The search looks among 15 crystals that contain gallium for one with a mean nearest-neighbour distance of 2.4716 Å, within 0.0100 Å. Candidates are calculated one by one with RPBE in SIESTA. For each candidate, the mean atomic mass is known in advance:

```
candidate             mean atomic mass (u)
GaIn2As2N (P3m1)                     77.20
AlGaO3 (R32)                         28.94
GaAlSb2 (P-4m2)                      85.06
Ga3SbP2 (Imm2)                       65.48
AlGaInP3 (P3m1)                      50.74
AlGa5Sb5As (Cm)                      88.28
GaIn2As2P (P3m1)                     80.03
GaP (wurtzite)                       50.35
Zn4GaCdOs2 (R-3m)                   103.01
Al2GaSbAs2 (P3m1)                    65.88
MgZn4GaOs2 (R-3m)                    92.00
AlGa5Sb5P (Cm)                       84.61
Ga2Au (antifluorite)                112.14
GaInTe2 (P4/mmm)                    109.94
BaGa4Cu3 (P4/mmm)                    75.86
```

Among crystals that contain gallium, a higher mean atomic mass has mostly gone with a larger mean nearest-neighbour distance in earlier results. The search uses this to pick the next candidate.

First, Ga2Au is calculated: 2.7287 Å. Too high, so the search moves to a lower mean atomic mass. AlGa5Sb5As, with 88.28 u, gives 2.6703 Å. With the value too high, the next candidate is Al2GaSbAs2, with a lower mean atomic mass (65.88 u). It yields 2.5469 Å. A straight line through the last two results puts the target at a mean atomic mass of about 52.21 u. AlGaInP3 comes nearest among those left, at 50.74 u, and gives 2.4324 Å. The target lies above this value, so Ga3SbP2, at a higher mean atomic mass of 65.48 u, is calculated next: 2.4682 Å. This crystal meets the target of 2.4716 Å, so the search stops here.